Locating a wanted effective hole mass among crystals that contain nitrogen

Among 14 crystals that contain nitrogen, the search looks for an effective hole mass of 1.442 mₑ, within 0.080 mₑ. Each candidate receives its own calculation with GLLB-SC in GPAW 26.7.0. The calculations use crystal structures relaxed beforehand with another method, r2SCAN. The table below lists the band gap for each candidate, taken from earlier calculations.

```
candidate  structure  band gap (eV)
ZnMoN2      P6_3/mmc           0.50
MgCN2           R-3m           6.24
Ba2NCl          R-3m           2.76
AlGaIn2N4         Pm           1.57
BaSi6N8         Imm2           5.69
Zn3MoN4       Pmn2_1           3.39
NaTaN2          R-3m           2.62
B3P2N         Cmc2_1           1.24
ZnGeN2        Pna2_1           3.06
Sc2GaN3       I4/mmm           1.94
TiGeN2O           Cc           4.44
BaGe6N8         Imm2           4.69
Hf3Si3N8         P-6           4.38
HfSi4GeN8         Pm           4.94
```

The search relies on a trend from earlier results for crystals that contain nitrogen: where the band gap is larger, the effective hole mass is mostly larger as well.

Starting with BaGe6N8, the search obtains 1.601 mₑ. Since the value lies above the target, the search picks TiGeN2O, whose band gap of 4.44 eV is smaller. It gives 2.350 mₑ. With TiGeN2O, the result drifts away from the target, so the rule based on the band gap does not hold here. Since the value lies above the target, the search picks ZnGeN2, whose band gap of 3.06 eV is smaller. It gives 0.491 mₑ. By a linear estimate, the target corresponds to a band gap of about 3.77 eV. Of the candidates left, Zn3MoN4 with 3.39 eV comes closest and returns 1.460 mₑ. This crystal is the one the search looks for, so the search stops here.